The band gap should be 1.49 eV, within 0.20 eV. Candidates: 9 crystals that contain lanthanum, calculated in turn with PBEsol in GPAW.

From earlier calculations, the formation energy of each candidate is known:

```
candidate	structure	formation energy (eV/atom)
LaY3O6	R32	-3.5680
LaLuCu2Te2O2	P4mm	-1.8307
LaSn3	Cu3Au type	-0.6479
LaVN2F2	Imma	-2.0735
CsLaSi4	C222_1	-0.1683
LaNbS4	I4_1/a	-1.3478
LaGa3Pd2	P6/mmm	-0.7978
LaNbO4	I4_1/a	-3.2204
NaLaCd4P4	P2/m	-0.4974
```

The choice of candidates follows a trend seen earlier for crystals that contain lanthanum. Those with a higher formation energy mostly have a smaller band gap.

Run 1, LaY3O6: 4.16 eV.

Above target. Next is LaLuCu2Te2O2, with a higher formation energy of -1.8307 eV/atom: 1.18 eV.

Drawing a straight line through the last two results gives about -2.0114 eV/atom for the formation energy. Of those left, LaVN2F2 (-2.0735 eV/atom) is nearest: 1.36 eV.

This crystal is the one that was looked for, and the search ends.